### Adjustment of pressure for a prescribed mean nearest-neighbour distance of TiTa5Ru6 (P2/m)

The pressure at which the mean nearest-neighbour distance of TiTa5Ru6 (P2/m) comes to 2.6290 Å, within 0.0020 Å, is sought. Calculations were performed with PBEsol in SIESTA. No settings other than 0, 3, 6 and 12 GPa were considered in the calculations.

A first run is made at 3 GPa. It gives 2.6208 Å.

The next run used 0 GPa, which gave 2.6302 Å. This setting was chosen on the side indicated by physics, since pressure usually brings the atoms closer together and the preceding value was too low.

The deviation from the target is within the tolerance. The search was therefore closed.